Tuning of Co3Ni3Sn4S4 (Cm) toward a target volume per atom by means of the biaxial strain in the (001) plane

Calculations with PET-OMat-S, performed in UPET 0.3.1, are used to find the biaxial strain in the (001) plane that brings the volume per atom of Co3Ni3Sn4S4 (Cm) to 15.876 Å³ within 0.030 Å³. The settings accessible to the calculations are restricted to -1.6, -0.8, 0, +0.8 and +1.6 %.

The initial run is performed at 0 % and gives 16.151 Å³. It is known that stretching a crystal usually gives it more volume. With the value so far too high, -0.8 % was therefore calculated next, giving 16.008 Å³.

The straight line through the two latest values crosses the target at roughly -1.54 %. Accordingly, -1.6 % is chosen as the nearest available setting, and 15.869 Å³ is obtained. This result meets the target within the tolerance. The search was accordingly concluded, three runs having been made in all.